This search asks at which biaxial strain in the (010) plane Bi2SeO5 (Aem2) reaches a volume per atom of 16.171 Å³, within 0.060 Å³. UPET 0.3.1 with PET-OMat-S+D3(BJ) supplies the values. The available runs use 0, +1.5, +3 and +4.5 %, and nothing lies in between.

At 0 %, the first calculation yields 16.059 Å³. The current result is too low. Since stretching a crystal usually gives it more volume, the next run moves to +1.5 %, which gives 16.368 Å³. Neither 0 % nor +1.5 % reaches the target within the tolerance, although their results lie on either side of 16.171 Å³, and no setting exists between them. The search therefore reports 0 %, the closer of the two, with 16.059 Å³. Connecting the two results by a straight line gives about +0.5 % for the target.